Question: which of the 10 crystals of space group P2_1 has a shear modulus of 73.4 GPa, within 2.0 GPa? I calculate the shear modulus with PET-OMat-S in UPET 0.3.1, one candidate at a time. Table of mean nearest-neighbour distance for the candidates, taken from earlier calculations:

| candidate | mean nearest-neighbour distance (Å) |
|---|---|
| CrCoGe2 | 2.39 |
| MnCrAlSb | 2.56 |
| Pd2Sb2PI | 2.61 |
| SiGe | 2.43 |
| FePtGe2 | 2.41 |
| GaRu2Bi | 2.60 |
| Pd2Sb2PCl | 2.54 |
| Pd2Sb2PBr | 2.57 |
| Ir2SiGe | 2.50 |
| PdRuSi2 | 2.47 |

For crystals of space group P2_1, earlier results suggest that the shear modulus is mostly lower where the mean nearest-neighbour distance is larger. I pick candidates on that basis. I start with FePtGe2: 39.6 GPa. Too low, so next a crystal with a smaller mean nearest-neighbour distance: CrCoGe2, at 2.39 Å. It gives 73.6 GPa. This is the crystal sought. Search finished after two runs.